A crystal with an ionisation energy of 5.437 eV (tolerance 0.080 eV) is sought among 11 films with (100) faces. Each candidate is calculated in turn, using PBE+D3(BJ) in CP2K 2026.2. Relaxation of the structures had been done with PBEsol in advance.

From earlier calculations, the band gap is available for every candidate. These values are tabulated below.

| candidate | crystal structure | film | band gap (eV) |
|---|---|---|---|
| Al2GaSb2As(100) | Imm2 | 4.2 Å | 1.495 |
| Mg2Sn3O8(100) | C2/m | 4.9 Å | 2.723 |
| AlGa4P5(100) | I-4m2 | 7.7 Å | 1.250 |
| MgZn5O6(100) | C2 | 4.8 Å | 1.854 |
| GaCu2BS4(100) | I-4 | 10.2 Å | 0.989 |
| Si2GeC(100) | Pmn2_1 | 9.9 Å | 0.372 |
| KLaC2O6(100) | Pmn2_1 | 10.2 Å | 3.491 |
| SiGeO4(100) | Pmn2_1 | 8.3 Å | 1.067 |
| Ga2InAs3(100) | Imm2 | 6.1 Å | 0.292 |
| Ge2Sn(100) | C2/m | 6.3 Å, H-capped | 0.844 |
| GeO2(100) | rutile | 6.6 Å | 2.365 |

Previous results show that, for films with (100) faces, the band gaps and ionisation energies mostly rise together: a larger band gap goes with a higher ionisation energy. The choice was made accordingly.

The first candidate is Mg2Sn3O8(100). Its ionisation energy comes out as 6.048 eV. This is too high, so a crystal with a smaller band gap is taken next: GeO2(100), with 2.365 eV. It gives 8.416 eV. Contrary to expectation, GeO2(100) lies further from the target. So the band gap alone does not decide the outcome, and the search goes on. To bring the value down, Si2GeC(100) is calculated (band gap 0.372 eV, smaller): 4.747 eV. A straight line through the last two results puts the target at a band gap of about 0.747 eV. Of those left, Ge2Sn(100) comes nearest (0.844 eV) and gives 4.724 eV. Departure from the rule of thumb at Ge2Sn(100): the result moved away from the target. More than the band gap is involved. The search is continued. Since the result is too low, AlGa4P5(100) follows, its band gap being larger at 1.250 eV. It gives 5.437 eV. With this result the search ends, since this crystal is the one being looked for.